**Search for an effective hole mass target among crystals of three elements**

Target: effective hole mass = 2.9 mₑ ± 0.2 mₑ. Candidates: 11 crystals of three elements. Method: PBE in SIESTA, one candidate per run. The atomic positions and cell shapes come from an earlier relaxation with LDA. For each candidate, the band gap is available from earlier calculations. The values are these:

```
candidate  structure  band gap (eV)
MgZnO2          P3m1            1.8
WAs2O7        P2_1/c            2.7
ZnCd6S7        I-4m2            1.5
Ga5As4P          I-4            1.2
Si4SnC5          R3m            0.3
La2Si3O9      P6_3/m            4.5
Ca3W2O9         R-3c            3.3
K3NaS2         Fd-3m            1.9
Ta3NbO10          Pm            2.8
LuTaO4            Pc            3.6
NaAu3S2        Fd-3m            0.4
```

Rule from earlier results, limited to crystals of three elements: a larger band gap mostly goes with a larger effective hole mass. This rule guides the choice.

1. Ca3W2O9 is calculated first. Its effective hole mass is 4.5 mₑ.
2. Since the value lies above the target, K3NaS2 is chosen for its smaller band gap of 1.9 eV. It yields 2.8 mₑ.

The tolerance is met, and this crystal is the one looked for. The search took two runs.